The aim is the strain along [111] under uniaxial stress at which Si7Ge (P-43m) has a uniaxial stress of 1.334 GPa, within 0.300 GPa. Runs with MACE-MPA-0 in MACE are used to find it. Runs are available only at -2, -1, +1 and +2 %.

The run at +2 % comes first and gives 2.902 GPa.

It is known that more stretching needs more tensile stress. The value so far being too high, +1 % was chosen next and gave 1.468 GPa. This is within the tolerance. The search ends after two runs.